This search concerns SiO2 (rutile). We want its lattice parameter a to come to 4.144 Å, within 0.002 Å, by choosing the pressure. Each setting is calculated with PET-MAD-S 1.6 in UPET. The calculations can be done only at 0, 2.5, 5 and 7.5 GPa.

At 0 GPa, the first run gives 4.187 Å. The result so far is too high. We know that pressure usually shortens the lattice parameters. So the next run uses 5 GPa. It gives 4.159 Å. Draw a straight line through the last two results. It meets the target near 7.7 GPa. The closest setting we can use is 7.5 GPa, which gives 4.145 Å. 4.145 Å at 7.5 GPa is within the tolerance. The search is complete after three runs.